At what biaxial strain in the (010) plane does the minimum direct gap of HfSi2GeO8 (Pm) reach 2.69 eV, within 0.02 eV? Calculations with LAK in VASP answer this. The structures were relaxed beforehand with PBEsol. Runs are possible only at -1.5, 0, +1.5 and +3 %.

At -1.5 %, the result is 2.96 eV. The value from the first run is too high. That run used an extreme setting, so every remaining setting lies on one side. We try +1.5 % next and get 2.69 eV. This is within the tolerance. The search ends.